For Ga4In4Se7S (P3m1), the pressure is sought at which the minimum direct gap equals 0.76 eV within 0.05 eV. All runs use PBE+D3(BJ) in Quantum ESPRESSO. The data cover the settings 0, 2, 4 and 8 GPa and no others.

The first run, at 0 GPa, gives 0.46 eV. Too low a value at the very first setting, which lies at one end of the range, leaves settings on one side only. Of these, 4 GPa is tried next and gives 0.62 eV. A straight line through the last two runs reaches the target at about 7.5 GPa. The nearest available setting is 8 GPa, which gives 0.88 eV. The target of 0.76 eV lies between the results for the neighbouring settings 4 GPa and 8 GPa, but neither result is within the tolerance. The closest is 8 GPa, with 0.88 eV. A straight line between the two results reaches the target at about 6.2 GPa.